Choice of biaxial strain in the (001) plane for a set volume per atom of HfO2 (P4_2/nmc)

The question is at which biaxial strain in the (001) plane the volume per atom of HfO2 (P4_2/nmc) reaches 11.05 Å³, within 0.03 Å³. Calculations with PET-OMat-S in UPET 0.3.1 answer it. The permitted settings are -1, 0, +1 and +2 %. Runs at other settings are not possible.

The first run, at +1 %, gives 11.43 Å³. The result up to now is too high. The relevant fact is that stretching a crystal usually gives it more volume. This points toward -1 %. At -1 % the value is 11.07 Å³. The result matches the target of 11.05 Å³ within the tolerance. The search stops after two runs.